Screening crystals that contain tantalum for a target formation energy

Which of 10 crystals that contain tantalum has a formation energy of -0.4167 eV/atom, within 0.0500 eV/atom? I calculate the formation energy with PET-OMAD-S in UPET, one candidate at a time.

Earlier calculations provide the volume per atom for all candidates, as follows.

\begin{tabular}{lrr}
\hline
candidate & structure & volume per atom (Å³) \\
\hline
HfTaVN3 & P3m1 & 10.13 \\
Ta3NbV2N6 & P3 & 10.62 \\
TaAl4W & Cmmm & 15.50 \\
TaPd & P4/nmm & 16.13 \\
ScTaCdAs & Pmmn & 19.96 \\
ZrTaSi2 & Pmmm & 16.44 \\
ZrTaNb2N4 & P-6m2 & 10.74 \\
TiTaAl2Ru4 & R-3m & 13.99 \\
Ta2N & P-31m & 13.10 \\
Ta2NbIr & Heusler & 16.45 \\
\hline
\end{tabular}

Earlier results for crystals that contain tantalum show that those with a larger volume per atom mostly have a higher formation energy. I use this to choose the next candidate.

My first run is for ZrTaNb2N4, and the result is -1.4761 eV/atom. Below the target. A crystal with a larger volume per atom comes next, Ta2NbIr with 16.45 Å³, giving -0.3646 eV/atom. A straight line through the last two results puts the target at a volume per atom of about 16.18 Å³. Of the candidates left, TaPd comes nearest, with 16.13 Å³, and it gives -0.3742 eV/atom. The result lies within the tolerance, so this crystal is the one sought.